Calculations with EAM in LAMMPS are used, one candidate at a time, to find which of 13 crystals of space group Pmmm that contain copper reaches a shear modulus of 32.84 GPa, allowing 1.00 GPa. The following table gives, for each candidate, the mean nearest-neighbour distance obtained in earlier calculations.

```json
[
  {"candidate": "CoNi2Cu3", "mean nearest-neighbour distance (Å)": 2.4949},
  {"candidate": "Al5Cu", "mean nearest-neighbour distance (Å)": 2.7509},
  {"candidate": "NiCu7Ag2Pt2", "mean nearest-neighbour distance (Å)": 2.5785},
  {"candidate": "Co2CuPt", "mean nearest-neighbour distance (Å)": 2.5290},
  {"candidate": "CoCu7", "mean nearest-neighbour distance (Å)": 2.5335},
  {"candidate": "Fe2CoCu", "mean nearest-neighbour distance (Å)": 2.5111},
  {"candidate": "CoNiCu2", "mean nearest-neighbour distance (Å)": 2.5137},
  {"candidate": "TaCuAgPt", "mean nearest-neighbour distance (Å)": 2.7279},
  {"candidate": "CoCuPdPt", "mean nearest-neighbour distance (Å)": 2.6023},
  {"candidate": "CoNiCuPt", "mean nearest-neighbour distance (Å)": 2.5394},
  {"candidate": "CoCu3", "mean nearest-neighbour distance (Å)": 2.5233},
  {"candidate": "CuPd3", "mean nearest-neighbour distance (Å)": 2.6841},
  {"candidate": "CoCu2Pt", "mean nearest-neighbour distance (Å)": 2.5013}
]
```

Within crystals of space group Pmmm that contain copper, previous results suggest that a larger mean nearest-neighbour distance usually comes with a lower shear modulus, so the mean nearest-neighbour distance serves as a guide.

The crystal CoCu3 comes first, and its shear modulus turns out to be 55.34 GPa. As the result is too high, the search moves to a larger mean nearest-neighbour distance and takes CuPd3 (2.6841 Å), which comes out at 48.66 GPa. Since the result lies above the target, the next candidate should have a larger mean nearest-neighbour distance. The crystal Al5Cu, with 2.7509 Å, gives 33.53 GPa. With this the result falls inside the tolerance, which identifies the crystal that was looked for.